### Finding the thickness of a film with (010) faces at which OsP2 (Pnnm) reaches a wanted ionisation energy

The task is to find the thickness of a film with (010) faces that brings the ionisation energy of OsP2 (Pnnm) to 5.389 eV within 0.010 eV. I use r2SCAN in VASP for each run. Runs are only possible at 8.8, 11.8, 14.7 and 17.7 Å.

A first run at 11.8 Å yields 5.556 eV. Since the result is too high and a single run shows no direction, I add a run at 14.7 Å. It yields 5.599 eV. The last step went the wrong way, so I try 8.8 Å on the other side. It gives 5.390 eV. I am now within the tolerance of the target and stop after three runs.